We want the minimum direct gap of Mg7ZnO8 (P2/m) to be 4.7 eV, give or take 0.1 eV. The setting we change is the biaxial strain in the (010) plane. Each run is an r2SCAN calculation in VASP. The crystal structures were relaxed beforehand with a different method, PBE. Pick from -3, -1.5, 0, +1.5 and +3 %. Those are the only settings we can run.

We start at 0 %. The result is 4.4 eV. The result is too low. To see which way to go, we need a second run. At -1.5 % we get 4.5 eV.

Using a straight line through the last two runs, we expect the target near -4.5 %. The closest setting is -3 %, and it gives 4.7 eV. The search ends here, after three runs, since this result meets the target within the tolerance.